Finding the biaxial strain in the (001) plane that gives Na3SbSe4 (I-43m) a chosen volume per atom

At what biaxial strain in the (001) plane does the volume per atom of Na3SbSe4 (I-43m) come to 27.3 Å³, within 0.1 Å³? Calculations with PBE in VASP answer this. The available settings are limited to -2.4, -1.2, 0, +1.2 and +2.4 %.

The first calculation is done at 0 %. It comes out at 26.9 Å³. Our current value is too low, and stretching a crystal usually gives it more volume. The search therefore moves to +1.2 %, which gives 27.3 Å³. That is within the tolerance, so the search ends here.